I sought the strain along [001] under uniaxial stress at which the volume per atom of MgCr2O4 (Cmcm) comes to 9.849 Å³ with a tolerance of 0.004 Å³, running CHGNet 0.3.0 calculations in the chgnet package at several settings. Calculations are available only at the following settings: -1, -0.5, 0, +0.5 and +1 %.

The run at 0 %, with which I began, gives 9.895 Å³. The value so far is too high. Since stretching a crystal usually gives it more volume, I move to -1 %, which gives 9.849 Å³. The result falls within the tolerance, and two runs were enough to reach it.